### Point defects in crystals that contain nitrogen screened for a target maximum gap near the Fermi level

Which of 11 point defects in crystals that contain nitrogen has a maximum gap near the Fermi level of 2.234 eV, within 0.100 eV? We calculate the maximum gap near the Fermi level for one candidate at a time. Each run uses HSE06 in VASP.

The table below lists the distance to the site's neighbours of each candidate from earlier calculations.

| candidate | crystal structure | defect | mean distance to neighbours (Å) |
|---|---|---|---|
| SiN2 | Pa-3 | Ge-doped, cell of 24 atoms | 1.960 |
| CuCSN | R3m | I-doped, cell of 32 atoms | 2.513 |
| GeN2 | Pa-3 | P-doped, cell of 24 atoms | 1.985 |
| Zn2PN3 | Cmc2_1 | 25% Sb | 1.958 |
| Si3N4 | Fd-3m | 16.7% Sb | 1.982 |
| Mg3BN3 | P6_3/mmc | P-doped, cell of 56 atoms | 2.316 |
| Si2N2O | Cmc2_1 | 25% Sb | 2.464 |
| SiC2N4 | Pn-3m | Ge-doped, cell of 56 atoms | 1.611 |
| LuYN2 | P-3m1 | 5.56% S | 2.613 |
| Mg2PN3 | Cmc2_1 | 25% Sb | 2.507 |
| Si2SnN4 | Cc | C-doped, cell of 28 atoms | 1.842 |

We know something about point defects in crystals that contain nitrogen from earlier results. When their distance to the site's neighbours rises, their maximum gap near the Fermi level mostly falls. So a candidate with a larger distance to the site's neighbours likely has a smaller maximum gap near the Fermi level.

1. The first calculation is for Mg2PN3 with 25% Sb. It gives 0.576 eV.
2. The result is below the target. The next candidate should have a smaller distance to the site's neighbours. We take P-doped GeN2, whose distance to the site's neighbours is 1.985 Å. It gives 2.311 eV.

This is the crystal we were looking for. The search stops here.